Tuning the density of CaCN2 (R-3m) by pressure

This search concerned the pressure needed for CaCN2 (R-3m) to reach a density of 2.562 g/cm³, within 0.020 g/cm³. The density was calculated with r2SCAN, using GPAW. The calculations were restricted to the settings 0, 5, 10 and 20 GPa, and no other values were accessible.

The search began at 0 GPa, which gave 2.293 g/cm³. At this stage the result was too low. It is known that pressure raises the density, so the search moved to 5 GPa. There the value was 2.439 g/cm³. A linear estimate from the last two runs put the target at about 9.2 GPa, so the next run was made at the nearest available setting, 10 GPa. It gave 2.564 g/cm³. This met the target within the tolerance, which concluded the search.